## Adjusting biaxial strain in the (110) plane to set the static permittivity of Ba2ZrSnO6 (P4/mmm)

Target: static permittivity of Ba2ZrSnO6 (P4/mmm) equal to 34.58, tolerance 1.00. Variable: biaxial strain in the (110) plane. Method: PBEsol. Program: VASP. Runs are available only at the following settings: 0, +1.2, +2.4 and +3.6 %.

The initial calculation at 0 % yields 30.60. First run: boundary setting, value too low. Consequently only one direction is open. The next run, with +2.4 %, returns 42.64.

From a linear estimate the target lies at about +0.8 %. At +1.2 %, the nearest available setting, the value is 34.34. This value lies within the tolerance around the target of 34.58, so the search stops here.

The table records each run in the sequence in which it was performed.

```
strain (%)  static relative permittivity
0                                  30.60
2.4                                42.64
1.2                                34.34
```